## Finding a crystal with the wanted band gap among crystals with the half-Heusler structure

Which of these 8 crystals with the half-Heusler structure reaches a band gap of 1.728 eV, within 0.060 eV? We find out by running mBJ in VASP 6.6.1 on one candidate after another. The crystal structures had been relaxed beforehand, using PBEsol.

Each candidate's mean atomic mass is known in advance, and the table lists it.

```
candidate  mean atomic mass (u)
LiZnAs                     49.1
LiMgAs                     35.4
ZrNiGe                     74.2
LuNiSb                    118.5
LuPtSb                    163.9
LuPdSb                    134.4
ZrPtGe                    119.6
ScNiSb                     75.1
```

Earlier results for crystals with the half-Heusler structure show that those with a higher mean atomic mass mostly have a smaller band gap. We use this to guide the choice. The first candidate, LiMgAs, comes out at 2.074 eV. The value is too high. Going to a higher mean atomic mass, the next candidate is ZrNiGe at 74.2 u, giving 0.674 eV. A straight line through the last two results puts the target at a mean atomic mass of about 45.0 u. Of those left, LiZnAs comes nearest (49.1 u), and it gives 1.758 eV. That is within the tolerance, so the search is over.